Which of 10 crystals that contain copper has a mean nearest-neighbour distance of 2.66 Å, within 0.01 Å? The mean nearest-neighbour distance is calculated with PBE in GPAW, one candidate at a time. For each candidate, the mean atomic mass is available in advance, as shown here.

```
candidate     structure  mean atomic mass (u)
CuPd2Rh3          P-62m                    98
CuSbTe2             R3m                   110
TiAl8CuRh2         Cmmm                    44
YVCoCu             Amm2                    66
Cu3Sn          P6_3/mmc                    77
CdCu2SnS4         I-42m                    61
CsCu3S2           P-3m1                    65
Al3In3Co2Cu2         Pm                    67
Cu7Ag2Sn2Sb        P3m1                    85
CdCu6Cl8          Fm-3m                    52
```

In crystals that contain copper, as earlier calculations show, a higher mean atomic mass mostly coincides with a larger mean nearest-neighbour distance. The search takes this tendency as its guide. The first candidate is CdCu6Cl8, whose mean nearest-neighbour distance comes out as 2.60 Å. The last result lies below the target, which points to a crystal with a higher mean atomic mass. CsCu3S2, at 65 u, produces 2.43 Å. Contrary to expectation, CsCu3S2 lies further from the target. The mean atomic mass alone does not decide the outcome, and the search goes on. With the value below the target, CuPd2Rh3 is chosen for its higher mean atomic mass of 98 u. Its result is 2.70 Å. The last result lies above the target, which points to a crystal with a lower mean atomic mass. Cu7Ag2Sn2Sb, at 85 u, produces 2.68 Å. With the value above the target, Cu3Sn is chosen for its lower mean atomic mass of 77 u. Its result is 2.66 Å. This crystal is therefore the one sought, and the search ends here.